The task is to find the biaxial strain in the (110) plane at which MnFe3 (P4/mmm) has a volume per atom of 11.69 Å³, within 0.02 Å³. I use MEAM in LAMMPS for the calculations. Keep in mind that the calculations cover just -2, -1, 0, +1 and +2 %. Values in between were not computed.

My first run, at 0 %, gives 11.87 Å³.

The value so far is too high. Since stretching a crystal usually gives it more volume, I know which side to search on, and I try −2 % next. It gives 11.69 Å³.

The result lies within the tolerance, so I am done after two runs.